Which of 10 crystals that contain lithium has a band gap of 2.53 eV, within 0.20 eV? The band gap is calculated with LAK in VASP for one candidate at a time. The geometries had been optimized with PBEsol prior to the calculations reported here.

The mean atomic mass of each candidate is already known and is listed below.

```
candidate           mean atomic mass (u)
NaLi7O4 (Cm)                          11
LiCuAgSe2 (C2/m)                      67
Li4Sc2BiSbS8 (P-1)                    44
LiHf2BiO6 (R3)                        67
LiTaF3 (P6_3/mmc)                     49
LiNO3 (R-3c)                          14
Li2ScBiS4 (C2/m)                      50
CaLi2SiO4 (I-42m)                     18
Li2MnO3 (C2/m)                        19
LiAgH2O2 (Pm)                         25
```

Among crystals that contain lithium, a higher mean atomic mass mostly goes with a smaller value of band gap, according to earlier results. The search makes use of this. The calculation for LiTaF3, taken first, yields 0.00 eV. Too low a value calls for a lower mean atomic mass, so LiAgH2O2 (25 u) follows. It gives 0.30 eV. Because the result is too low, NaLi7O4 is calculated next. Its mean atomic mass of 11 u is lower, and it yields 5.32 eV. From a linear estimate, the target corresponds to a mean atomic mass of about 19 u. The search continues with Li2MnO3, whose mean atomic mass of 19 u is nearest, and obtains 2.63 eV. At 2.63 eV, the result for Li2MnO3 satisfies the target, and the search ends here.